The question is at which share of Sb replaced by Bi the formation energy of Sb2S3 (C2/m) reaches −0.3647 eV/atom, within 0.0040 eV/atom. Calculations with r2SCAN+D3(BJ) in GPAW answer it. Calculations are available only at 0, 25, 50, 75 and 100 %, so the answer must be chosen from these settings.

The first run, at 75 %, gives −0.4096 eV/atom.

The value is below the target. As a single point gives no direction, the next run is at 25 %, which yields −0.3661 eV/atom. This meets the target of −0.3647 eV/atom within the tolerance, and no further runs are needed.